Among 16 crystals that contain selenium, one with a static permittivity of 6.61 within 0.10 is searched for. Each candidate is calculated in turn with r2SCAN using the unnamed plane-wave code. The table below lists the minimum direct gap of every candidate, as obtained in earlier calculations.

```json
[
  {"candidate": "RbLiSe", "structure": "half-Heusler", "minimum direct gap (eV)": 2.6},
  {"candidate": "Be4SeS3", "structure": "P-43m", "minimum direct gap (eV)": 3.1},
  {"candidate": "Mg2SeS", "structure": "R3m", "minimum direct gap (eV)": 3.5},
  {"candidate": "Mg2Zn2CdSe5", "structure": "Imm2", "minimum direct gap (eV)": 2.0},
  {"candidate": "LiInSe2", "structure": "I-42d", "minimum direct gap (eV)": 2.1},
  {"candidate": "Li2MgSiSe3S", "structure": "Cm", "minimum direct gap (eV)": 3.0},
  {"candidate": "BeCd2Se3", "structure": "Cc", "minimum direct gap (eV)": 1.8},
  {"candidate": "Ca2MgSe3", "structure": "Cc", "minimum direct gap (eV)": 3.6},
  {"candidate": "RbNaSe", "structure": "half-Heusler", "minimum direct gap (eV)": 2.4},
  {"candidate": "CuSeCN", "structure": "P6_3mc", "minimum direct gap (eV)": 2.2},
  {"candidate": "MgCu2SiSe2S2", "structure": "Fmm2", "minimum direct gap (eV)": 1.7},
  {"candidate": "MgAlGaSe4", "structure": "I-4", "minimum direct gap (eV)": 2.9},
  {"candidate": "Al2Ag2TeSe3", "structure": "C2", "minimum direct gap (eV)": 1.7},
  {"candidate": "Zn3CdSe2S2", "structure": "R3m", "minimum direct gap (eV)": 1.8},
  {"candidate": "LiGaSiSe4", "structure": "I-4", "minimum direct gap (eV)": 3.2},
  {"candidate": "BeCd3Se2S2", "structure": "Cmm2", "minimum direct gap (eV)": 1.8}
]
```

For crystals that contain selenium, earlier calculations indicate that the static permittivity is mostly lower where the minimum direct gap is larger. Candidates are selected with this in mind.

LiInSe2 is calculated first, giving 8.27.

Too high. A larger minimum direct gap is chosen next, that of RbLiSe (2.6 eV), which yields 14.13.

Contrary to the rule of thumb, RbLiSe lies further from the target, which shows that the minimum direct gap alone does not decide. The search goes on. Since the value is too high, Ca2MgSe3 is calculated next for its larger minimum direct gap of 3.6 eV. The result is 6.38.

A linear estimate from the last two results places the target near a minimum direct gap of 3.6 eV. The closest remaining candidate, Mg2SeS at 3.5 eV, yields 6.55.

The crystal sought is thus identified after four runs.